**Searching crystals of space group I-4 for a target band gap**

Among 13 crystals of space group I-4, I wanted one with a band gap of 3.218 eV, to within 0.100 eV. The band gap was calculated with r2SCAN in VASP 6.6.1 for one candidate at a time.

I collected the formation energy of the candidates from earlier calculations in this table:

| candidate | formation energy (eV/atom) |
|---|---|
| MgBeGe2As4 | -0.2685 |
| HfGe2SnO8 | -2.3315 |
| YScGa2N4 | -1.1385 |
| BeCdGe2As4 | -0.1625 |
| SiGePb2O8 | -1.6244 |
| MoSnS4 | -0.3970 |
| GaAsS4 | -0.3631 |
| Mg2GeSnP4 | -0.4014 |
| ZnAu2SnS4 | -0.3227 |
| ZrHfSiGeO8 | -3.1472 |
| Be2GeSnAs4 | -0.2437 |
| Ga2AgAuS4 | -0.5453 |
| CaGa2Se4 | -1.1269 |

For crystals of space group I-4, earlier results point to a pattern: a higher formation energy usually comes with a smaller band gap. That is what I went by here. I began with Ga2AgAuS4 and got 0.905 eV. Below the target, so I went to a lower formation energy. HfGe2SnO8 (-2.3315 eV/atom) gives 3.158 eV. This crystal fits the target within the tolerance, and I stopped the search after two runs.